**Candidates from crystals of the Cu3Au type with a target transverse speed of sound**

Which of 13 crystals of the Cu3Au type has a transverse speed of sound of 3.138 km/s, within 0.080 km/s? The transverse speed of sound is calculated for one candidate at a time with r2SCAN+rVV10 in VASP.

Earlier calculations give the volume per atom of each candidate:

```
candidate	volume per atom (Å³)
ScGa3	16.7
Ni3Si	10.3
ZrIn3	22.2
Al3Ir	14.1
ScIn3	22.4
ScPd3	15.6
NbIr3	14.9
GaNi3	11.0
Ni3Ge	10.9
Ag3Hg	18.0
CdPt3	16.0
NbRu3	14.4
Ru3W	14.1
```

The choice follows a trend seen in earlier results for crystals of the Cu3Au type: where the volume per atom is larger, the transverse speed of sound is mostly lower.

1. First calculated: ScIn3, at 1.955 km/s.
2. The value is below the target, so CdPt3 comes next. Its volume per atom, 16.0 Å³, is smaller, and its result is 1.833 km/s.
3. The result for CdPt3 moved away from the target, against the rule of thumb. Volume per atom alone does not decide the outcome. The search continues. Since the value is below the target, a candidate with a smaller volume per atom follows: Ni3Si, at 10.3 Å³. Result: 3.835 km/s.
4. The straight line through the last two results reaches the target at a volume per atom of about 12.3 Å³, and GaNi3 (11.0 Å³) is closest among those left. It gives 3.141 km/s.

It matches the target of 3.138 km/s. Search complete after four runs.